# A survey of zinc vacancies for a prescribed defect formation energy

To find a crystal with a defect formation energy of 3.4 eV, within 0.1 eV, among 13 zinc vacancies, the candidates are calculated successively with SevenNet-0 in SevenNet 0.13.0.

Earlier calculations provide the outward shift of the neighbours for every candidate, as given in the following table.

| candidate | crystal structure | defect | mean outward shift of neighbours (Å) |
|---|---|---|---|
| Mg2ZnCdO4 | R-3m | Zn vacancy, cell of 31 atoms | 0.1 |
| MgZnSn2O6 | R3 | Zn vacancy, cell of 39 atoms | 0.1 |
| Zn6CdO7 | C2/m | Zn vacancy (site 2 of 3), cell of 41 atoms | 0.2 |
| ZnS | P6_3mc | Zn vacancy (site 3 of 3), cell of 35 atoms | −0.1 |
| Mg3ZnO4 | R-3m | Zn vacancy, cell of 31 atoms | 0.1 |
| MgZnCd2O4 | Amm2 | Zn vacancy, cell of 31 atoms | 0.4 |
| ZnTe | wurtzite | Zn vacancy, +1% biaxial strain in the (0001) plane, cell of 35 atoms | −0.2 |
| Zn5Se4S | R3m | Zn vacancy (site 5 of 5), cell of 29 atoms | −0.2 |
| TiZnO3 | R-3 | Zn vacancy, cell of 39 atoms | 0.1 |
| ZnGeAsP | R3m | Zn vacancy, cell of 27 atoms | −0.3 |
| Zn | hcp | Zn vacancy, cell of 35 atoms | −0.1 |
| TiZn | CsCl type | Zn vacancy, cell of 31 atoms | −0.1 |
| Zn2SeS | P-4m2 | Zn vacancy, cell of 31 atoms | −0.1 |

For zinc vacancies, earlier results suggest that a larger outward shift of the neighbours usually accompanies a higher defect formation energy, and the candidates are chosen with this in mind.

For the Zn vacancy in Mg3ZnO4, the first candidate, the calculation yields 4.7 eV.

To lower the result, the search moves to a smaller outward shift of the neighbours, selecting the Zn vacancy in ZnS (−0.1 Å). The value obtained is 3.4 eV.

The result matches the target of 3.4 eV, so this crystal is the one sought.